We looked for the biaxial strain in the (100) plane at which the in-plane stress of FeCo2Ni (P4/mmm) comes to −1.89 GPa, give or take 0.20 GPa. All runs were done with PBEsol in VASP. Keep in mind that results exist only at -1, -0.5, +0.5 and +1 %.

A first calculation at +0.5 % comes out at 1.13 GPa. So far the result is too high. We know that more stretching needs more tensile stress, so the search moves to −0.5 %. That run gives −1.19 GPa. Going by a straight line through the last two runs, the target should be at about −0.80 %. Running at the nearest setting, −1 %, gives −2.44 GPa. Neither −1 % nor −0.5 % gives a result within the tolerance, although the target of −1.89 GPa lies between them and no setting sits in between. The best available is −1 %, which gives −2.44 GPa. Drawing a straight line between the two results, the target would be reached at roughly −0.78 %.